Finding the biaxial strain in the (001) plane that gives CsOs2O6 (Fd-3m) a target in-plane stress

We look for the biaxial strain in the (001) plane at which CsOs2O6 (Fd-3m) has an in-plane stress of 3.3 GPa, within 0.7 GPa, and run PET-OMAD-S calculations in UPET to find it. A run is possible at -3, -1.5, +1.5 and +3 %, and at no setting in between or beyond.

At -3 %, the first calculation yields -8.0 GPa. The current value is too low, and more stretching needs more tensile stress. The search therefore continues with -1.5 %, where it finds -4.0 GPa. Drawing a straight line through the last two results, we expect the target at about +1.2 %. The run at +1.5 %, the nearest option, yields 3.7 GPa. This value falls within the tolerance of the target, so the search ends here after three runs.